Among 11 crystals that contain tin, one is sought whose elastic constant C33 is 224.55 GPa, within 4.00 GPa. Each candidate is calculated in turn, using PET-OMat-S in UPET 0.3.1. Earlier calculations give the volume per atom for every candidate. They are listed below.

| candidate | structure | volume per atom (Å³) |
|---|---|---|
| LuCo2GeSn | I4mm | 17.31 |
| Ni6Cu2PdSn3 | P-3m1 | 13.60 |
| CdFe3Sn | R3m | 16.00 |
| LaNi2SiSn | I4mm | 18.64 |
| SrFe2SnO6 | P4/mmm | 11.81 |
| Si5Sn2 | R3m | 24.48 |
| Ge2SnTe2Se | P3m1 | 28.52 |
| Cu2Ag7Sn3 | P3m1 | 19.09 |
| Mn6GaSn | P-6m2 | 13.23 |
| Ni3RuSn4 | R3 | 16.69 |
| NiCu2Sn | P-6m2 | 16.08 |

Earlier results for crystals that contain tin show that those with a larger volume per atom mostly have a lower elastic constant C33. This guides the choice.

First, Ge2SnTe2Se is calculated. The result is 30.64 GPa. This is too low. So the next candidate should have a smaller volume per atom. It is SrFe2SnO6, with a volume per atom of 11.81 Å³. It gives 225.90 GPa. That matches the target. No further crystal needs to be checked.